**Search for a target minimum direct gap among crystals that contain sulfur**

Calculations with optB88-vdW in VASP 6.6.1, made for one candidate at a time, are used to identify which of 14 crystals that contain sulfur has a minimum direct gap of 2.20 eV, within 0.08 eV. Each candidate's formation energy, from earlier calculations, appears in the table below.

```
candidate	structure	formation energy (eV/atom)
AlAgSeS	I2_12_12_1	-0.7929
Li2BeSnS4	I-4	-1.1449
Pb3SeS2	P-3m1	-0.6907
Pb2SeS	P4/mmm	-0.6461
GeBi3SbS7	P3m1	-0.4652
BeAg2SnS4	I-4	-0.5799
Na2BeSnS4	I-4	-1.0633
ZnBeS2	Pmc2_1	-1.1061
CdPb2SeS2	P-3m1	-0.6377
HgPb2SeS2	P-3m1	-0.4469
AlSiS	R-3m	-0.7449
HfS2	CdI2 type	-1.7979
ZnS	P6_3mc	-0.9518
ZrSeS	P3m1	-1.5941
```

Among crystals that contain sulfur, a higher formation energy has mostly gone with a smaller minimum direct gap in earlier results. The choice of candidate follows this.

1. First in line is BeAg2SnS4. Its calculated minimum direct gap is 0.85 eV.
2. A lower formation energy is needed after this low result, and Li2BeSnS4, at -1.1449 eV/atom, is calculated next, giving 2.36 eV.
3. According to a linear estimate from the last two results, the target corresponds to a formation energy of about -1.0850 eV/atom. The nearest remaining candidate is ZnBeS2, at -1.1061 eV/atom, which yields 3.19 eV.
4. With ZnBeS2, the value moves away from the target despite the rule of thumb, so the formation energy cannot be all that counts. The search proceeds. Because the last result is too high, CdPb2SeS2 is chosen next for its higher formation energy, -0.6377 eV/atom. It yields 0.81 eV.
5. From a straight line through the two latest points, a formation energy of about -0.9113 eV/atom is expected to meet the target. Next comes ZnS, whose formation energy of -0.9518 eV/atom is the closest available, with a result of 1.99 eV.
6. A linear estimate puts the target at a formation energy of about -1.0077 eV/atom. Of the remaining crystals, Na2BeSnS4 is nearest, at -1.0633 eV/atom, and it yields 2.20 eV.

This crystal is therefore the one sought, and the search ends.